**Search among crystals of space group P4/nmm that contain oxygen for a crystal with a set density**

The question addressed is which of 16 crystals of space group P4/nmm that contain oxygen has a density of 9.11 g/cm³, within 0.10 g/cm³. The density is calculated one candidate at a time with vdW-DF-cx in SIESTA 5.4.2.

The mean atomic mass of each candidate is already known and is listed below.

| candidate | mean atomic mass (u) |
|---|---|
| LiBiSO | 66 |
| MgPbO2 | 66 |
| LaBiS2O | 86 |
| LiTlSO | 65 |
| YClO | 47 |
| Bi2Se2O | 118 |
| BiBrO | 102 |
| CuGeO2 | 42 |
| LiLaSO | 48 |
| LaIO | 94 |
| PbO | 112 |
| Bi2S2O | 100 |
| ZnGeO2 | 43 |
| GeSnO2 | 56 |
| YIO | 77 |
| BaO | 77 |

Earlier results for crystals of space group P4/nmm that contain oxygen show that those with a higher mean atomic mass mostly have a higher density. This trend is used to guide the choice of candidates. A first calculation was made for Bi2S2O, giving 7.50 g/cm³. Since the result was too low, PbO was chosen next for its higher mean atomic mass of 112 u. A value of 9.10 g/cm³ was obtained. Since this crystal meets the target, it is taken as the result of the search, which required two runs.